Among 9 crystals of three elements, the one with an effective hole mass of 0.213 mₑ, within 0.040 mₑ, is sought. The effective hole mass is calculated for one candidate at a time, with PBE in PySCF 2.15.1.

The minimum direct gap of each candidate is known from earlier calculations. The values are listed below.

| candidate | minimum direct gap (eV) |
|---|---|
| Al4AsP3 (Amm2) | 1.52 |
| Al3AsP2 (Imm2) | 1.66 |
| Cs2HBr (P4/mmm) | 3.36 |
| Al3InN4 (Pm) | 2.07 |
| ScInN2 (Pmmn) | 1.83 |
| Cs2IBr (P4/mmm) | 3.66 |
| Si3PbC4 (P3m1) | 1.54 |
| Al3Sb2As (Imm2) | 1.06 |
| Zn3CdTe4 (P3m1) | 0.83 |

Among crystals of three elements, a larger minimum direct gap has mostly been found together with a larger effective hole mass. The choice of candidates is guided by this. For ScInN2, taken first, an effective hole mass of 0.579 mₑ is found. Too high a value is found. Next comes Al3Sb2As, whose minimum direct gap is smaller, at 1.06 eV. The result is 0.180 mₑ. This crystal is accordingly the one looked for, and no further crystals are examined.